## Which of the crystals that contain nitrogen has the desired maximum zone-centre phonon frequency without LO shift?

Among 9 crystals that contain nitrogen, the search is for a crystal with a maximum zone-centre phonon frequency without LO shift of 695 cm⁻¹, allowing 6 cm⁻¹. Each candidate's maximum zone-centre phonon frequency without LO shift is computed in turn with PET-OMat-S in UPET 0.3.1.

The table below gives the known mean atomic mass of every candidate.

```
candidate  structure  mean atomic mass (u)
Sc5Al3N8        C2/m                    26
NbVN            P3m1                    53
Ga2B3P2N3         Cm                    28
VMoN2           Imm2                    44
Ti3CrCN3          Pm                    31
Ti2N           P-31m                    37
Zr2TaN3       I4/mmm                    68
ZrCdSbN         P3m1                    85
ZrHf2CN2        P3m1                    81
```

In crystals that contain nitrogen, as earlier calculations show, a higher mean atomic mass mostly coincides with a lower maximum zone-centre phonon frequency without LO shift. The search takes this tendency as its guide.

The first calculation, for VMoN2, yields 640 cm⁻¹. Since the value is too low, the next candidate should have a lower mean atomic mass. Ti2N, with 37 u, gives 558 cm⁻¹. The outcome for Ti2N runs against the rule of thumb and takes the value away from the target. Other factors besides the mean atomic mass must play a part, and the search continues. Since the value is too low, the next candidate should have a lower mean atomic mass. Sc5Al3N8, with 26 u, gives 696 cm⁻¹. That matches the target of 695 cm⁻¹, so this crystal is the one being looked for.